Among 12 crystals that contain gold we look for a crystal whose product of resistivity and mean free path is 12.48 ×10⁻¹⁶ Ω m² to within 0.20 ×10⁻¹⁶ Ω m². Each candidate is calculated separately with r2SCAN, using the unnamed code. Values of volume per atom, known from earlier calculations, are as follows for each candidate.

```
candidate,structure,volume per atom (Å³)
Au5Sn,R32,18.386
BaIn2AuGe,I4mm,25.968
Ag3Au,I4/mmm,17.324
CuAu3,Cu3Au type,16.105
InCu4Au,F-43m,14.027
In3Au2,P-3m1,23.243
ZnAu3,Cmmm,16.814
Au3Pt,P-6m2,16.927
InAuSn,half-Heusler,24.335
InAgAuPd,P3m1,20.553
InAg2Au,P3m1,18.759
LuAu2,I4/mmm,19.798
```

Among crystals that contain gold, earlier results show a common trend: the larger the volume per atom, the larger the product of resistivity and mean free path, in most cases. This trend directs the search.

We start with Au3Pt, which gives 9.10 ×10⁻¹⁶ Ω m².

The last value is too low. Choosing a larger volume per atom leads to InAgAuPd, with a volume per atom of 20.553 Å³, which gives 13.42 ×10⁻¹⁶ Ω m².

A linear estimate places the target near a volume per atom of 19.764 Å³. The next candidate is LuAu2 (19.798 Å³), the closest of those remaining, with a result of 15.63 ×10⁻¹⁶ Ω m².

The result for LuAu2 does not follow the rule of thumb, since it is further from the target. The volume per atom is only part of the picture, and the search goes on. Since the value exceeds the target, we turn to a crystal with a smaller volume per atom, Ag3Au (17.324 Å³). Its result is 9.64 ×10⁻¹⁶ Ω m².

Linear estimate from the last two results: the target should lie at a volume per atom near 18.497 Å³. The closest remaining candidate is Au5Sn, with 18.386 Å³. Its result is 12.42 ×10⁻¹⁶ Ω m².

This crystal is the one sought, and the search ends.